We have 9 crystals that contain selenium. We want one whose maximum zone-centre phonon frequency without LO shift is 258.0 cm⁻¹, give or take 5.0 cm⁻¹. The maximum zone-centre phonon frequency without LO shift comes from PBEsol calculations in VASP, one crystal after another. From earlier calculations, the volume per atom of each candidate is known:

```
candidate,volume per atom (Å³)
Cd3TeSe2 (Cmc2_1),30.117
TiSe (NiAs type),16.521
BaTaSe2 (P-6m2),26.125
Zn3CdTe3Se (Pmm2),27.967
Zn2CdSeS2 (I-4m2),22.047
PbSe (zinc blende),39.055
KSe (P-62m),33.568
NaGaSe2 (R-3m),21.374
LaYAl2Se6 (R32),22.802
```

Earlier results for crystals that contain selenium show that a larger volume per atom mostly goes with a lower maximum zone-centre phonon frequency without LO shift. This guides the choice.

The first candidate is LaYAl2Se6. Its maximum zone-centre phonon frequency without LO shift comes out at 314.0 cm⁻¹. This is too high. So the next crystal should have a larger volume per atom. We take Cd3TeSe2, with volume per atom 30.117 Å³. It gives 188.1 cm⁻¹. A straight line through the last two results puts the target at a volume per atom of about 26.056 Å³. Of the remaining candidates, BaTaSe2 comes nearest (26.125 Å³). It gives 260.6 cm⁻¹. BaTaSe2 gives 260.6 cm⁻¹. This is within the tolerance, so the search ends here after three runs.